This search varies the biaxial strain in the (0001) plane for GaAlAs2 (P3m1). The target is a minimum direct gap of 1.152 eV, give or take 0.020 eV. The calculations use r2SCAN+rVV10 in VASP. The geometries used here were relaxed with PBEsol first. The runs are limited to -1.5, -0.75, 0, +0.75 and +1.5 %.

At +1.5 %, the first run yields 1.058 eV. The first run at an extreme setting gave a value that was too low. This leaves settings on one side only. We therefore try 0 %. The result is 1.251 eV. A straight line through the two latest points suggests +0.77 %. Running at +0.75 %, as close as the settings allow, gives 1.159 eV. This falls within the tolerance of the target value, 1.152 eV. The search ends after three runs.